**Screening crystals of space group Pmn2_1 that contain nitrogen for a wanted Young's modulus**

We are looking among 10 crystals of space group Pmn2_1 that contain nitrogen for one with a Young's modulus of 109.7 GPa, to within 6.0 GPa. Each candidate is calculated separately with MACE-MPA-0 in MACE.

From earlier calculations we already know the formation energy of every candidate. Here they are:

| candidate | formation energy (eV/atom) |
|---|---|
| HfTiN | -1.282 |
| ZrHfCN | -1.315 |
| ScInN2 | -0.800 |
| ZrVN | -0.990 |
| ZrHfN | -1.284 |
| Ga2PN | -0.229 |
| HfTaN | -1.106 |
| ZrRuN | -0.644 |
| AlGaPN | -0.489 |
| Al2PN | -0.838 |

Earlier results tell us that for crystals of space group Pmn2_1 that contain nitrogen, the Young's modulus is mostly lower when the formation energy is higher. That guides the choice here.

Our first calculation is for HfTiN: 246.3 GPa.

To bring the value down we choose a higher formation energy: ScInN2 has -0.800 eV/atom and gives 116.4 GPa.

Above target, so we go to ZrRuN, whose formation energy is higher at -0.644 eV/atom. Result: 130.3 GPa.

This goes against our rule of thumb: ZrRuN took us away from the target. So the formation energy is only a rough guide, and the search goes on. To bring the value down we choose a higher formation energy: AlGaPN has -0.489 eV/atom and gives 111.0 GPa.

This is within the tolerance, so the search ends with this crystal after four runs.